Among 16 crystals of space group P3m1, which one has a transverse speed of sound of 3.076 km/s? The tolerance is 0.100 km/s. Candidates are calculated one after another with PET-OMat-S in UPET.

For each candidate, the mean nearest-neighbour distance is already available from earlier calculations. These values are collected in the following table.

```
candidate	mean nearest-neighbour distance (Å)
Ta4WCN4	2.211
Si12SnC3	2.110
Ga2AsP	2.416
V4MoAs4C	2.412
ZrHf2TiC2N2	2.255
Ta2Mo3CN4	2.191
CoPdRuSi6	2.368
Ti2VSiC4	1.954
AlAgS2	2.427
Hf2CrCN2	2.173
CuAg2Ru	2.685
Hf3NbFe8	2.563
Co10NiIr	2.464
CdHgS2	2.580
WSiN2	1.823
NbMoSiC	2.312
```

Earlier results indicate a rule for crystals of space group P3m1. Those with a larger mean nearest-neighbour distance mostly show a lower transverse speed of sound. The search relies on this rule. The search begins with Hf3NbFe8, which gives a transverse speed of sound of 2.413 km/s. Too low, so we move to a smaller mean nearest-neighbour distance. The candidate is V4MoAs4C, at 2.412 Å. The calculation yields 3.722 km/s. From a linear estimate through the last two points, the target lies at a mean nearest-neighbour distance of about 2.487 Å. Co10NiIr, at 2.464 Å, comes closest and returns 3.107 km/s. The tolerance is met by this crystal. The search took three runs in total.